Using G0W0@HSE06 in VASP 6.6.1, the band gap was calculated for one candidate at a time, to find which of 10 crystals of four elements reaches 1.559 eV, within 0.200 eV. The crystal structures were relaxed beforehand with PBEsol, a different method from the one used for the values here. The candidates are listed below together with their mean atomic mass, which was already available.

| candidate | structure | mean atomic mass (u) |
|---|---|---|
| In2Ag2S3O | Pm | 70 |
| MgAlGaO4 | Imma | 26 |
| ZnSiAsP | I2_12_12_1 | 50 |
| Cd4Te2SeS | Cm | 102 |
| YAl2InN4 | P3m1 | 39 |
| K3NaH4S4 | P1 | 23 |
| LiIn3Sb2Te2 | P-4m2 | 106 |
| Al2InBN4 | P3m1 | 29 |
| Cs2InAgCl6 | Fm-3m | 70 |
| Ba3ZrTi2O9 | P-3m1 | 50 |

Earlier results for crystals of four elements show that those with a higher mean atomic mass mostly have a smaller band gap. This guides the choice of the next candidate.

A first calculation for K3NaH4S4 yields a band gap of 5.941 eV. Too high, so we looked for a higher mean atomic mass. The choice is Cd4Te2SeS, whose mean atomic mass is 102 u, and the result is 1.586 eV. That settles it. This crystal is the one looked for, after two runs in total.